The aim is to find, among 10 crystals of 5 elements, a crystal whose minimum direct gap equals 2.0 eV to within 0.1 eV. Candidates are evaluated successively by HSE06+D3(BJ) calculations with the unnamed code. The formation energy of each candidate, known from earlier calculations, is listed below.

```
candidate               formation energy (eV/atom)
H2SeC6S2I2 (P-1)                              0.24
HgH4C3NF2 (P-1)                              -0.47
HgH4C3NCl2 (P-1)                             -0.29
ZnH10C10Br4N2 (P2_1/c)                       -0.28
PH2SeC8F3 (P-1)                              -0.25
PH2C8OF3 (P-1)                               -0.37
HgH4C3Br2N (P-1)                             -0.27
H3Se2C4NO (P-1)                              -0.06
ZnH10C10N2F4 (P2_1/c)                        -0.52
HgH4C3I2N (P-1)                              -0.24
```

Earlier results for crystals of 5 elements show that those with a higher formation energy mostly have a smaller minimum direct gap. This tendency guides the choice of candidates.

We begin with HgH4C3NCl2, for which the minimum direct gap comes out as 4.2 eV.

With the result too high, H3Se2C4NO is selected for its higher formation energy (-0.06 eV/atom). Its calculated value is 1.4 eV.

The result being too low, the search proceeds to HgH4C3I2N, whose formation energy of -0.24 eV/atom is lower. It returns 3.4 eV.

Based on the results obtained so far and the rule guiding the search, the desired crystal would be expected to have a formation energy between -0.24 eV/atom and -0.06 eV/atom. None of the remaining candidates falls within this interval, so the search concludes without a match after three runs. The closest result was that of H3Se2C4NO, at 1.4 eV.